## Setting the lattice parameter c of BN (wurtzite) by varying the share of N replaced by P

At which share of N replaced by P does the lattice parameter c of BN (wurtzite) come to 4.19 Å, within 0.05 Å? This question is answered here with PBEsol calculations in VASP. Only the settings 0, 12.5, 50, 87.5 and 100 % were available for the runs.

I started with a run at 50 %, which gives 4.76 Å. This value is higher than the target, and to find out which way to go a second run was made at 12.5 %, which gives 4.37 Å. Because the last step was in the right direction but too small, 0 % was tried next, further along, and it gives 4.21 Å. This meets the target: at 0 % the result is 4.21 Å, after three runs in total.